Here's a search for the thickness of a film with (10-10) faces at which ZnSe (wurtzite) has an electron affinity of 3.71 eV (tolerance 0.03 eV). All runs are HSE06@PBE, done in GPAW. The structures themselves come from an earlier relaxation with r2SCAN, not with the method used here. For reference, the setup only allows runs at 3.5, 7, 10.5 and 14 Å.

First run: 3.5 Å, giving 3.14 eV. Since the first run used an extreme setting and its value was too low, the search can only move one way from there. The next run, with 7 Å, gave 3.52 eV. That moved the right way but not far enough, so the next run is further on, at 14 Å. It gives 3.73 eV. That's within the tolerance, so the search is done.